For RbKMnF4 (I4mm), the biaxial strain in the (100) plane is varied until the volume per atom reaches 18.3 Å³, within 0.1 Å³. Each value comes from SevenNet-0+D3(BJ) in SevenNet. Settings available for runs: -1.5, 0, +1.5 and +3 %. Intermediate values are not covered.

At 0 %, the calculation gives 17.6 Å³. The current result is too low, and stretching a crystal usually gives it more volume. The search therefore moves to +1.5 % and obtains 17.9 Å³.

From a linear estimate the target lies at about +3.5 %. Running at the nearest setting, +3 %, yields 18.3 Å³. That is close enough to the target of 18.3 Å³, and no further runs are needed.